**Finding the strain along [0001] under uniaxial stress that gives NbMoN2 (P-3m1) a chosen mean nearest-neighbour distance**

For NbMoN2 (P-3m1), the mean nearest-neighbour distance should reach 2.1912 Å, within 0.0006 Å. The strain along [0001] under uniaxial stress needed is found with PET-OMat-S in UPET. The choice is limited to -3, -2, -1 and 0 %, since runs are possible only there.

The first run, at -1 %, gives 2.1949 Å.
So far the result is too high, and stretching a crystal usually moves its atoms apart. The search therefore continues with -2 %, giving 2.1909 Å.
That lies close enough to the target of 2.1912 Å, and the search stops here.
Interpolating between the runs gives about -1.93 % for exactly 2.1912 Å.